The aim is to find the share of Bi replaced by Sb at which MgBi2O6 (P4_2/mnm) has a mean nearest-neighbour distance of 2.0157 Å (within 0.0030 Å), using SevenNet-l3i5 calculations carried out with SevenNet 0.13.0. At 0, 25, 50, 75 and 100 %, and at no other setting, runs could be performed.

The first run, at 0 %, gives 2.1144 Å. The first run was made at one end of the available range, and its result was too high. Only settings on one side of it therefore remain, and the next run uses 50 %, which gives 2.0411 Å.

From a straight line through the two most recent results, the target should be met at roughly 67 %. At 75 %, the nearest available setting, the result is 2.0258 Å. A straight line through the last two runs reaches the target at about 92 %. The nearest available setting is 100 %, which gives 2.0175 Å. That is close enough to 2.0157 Å, and the search concludes after four runs.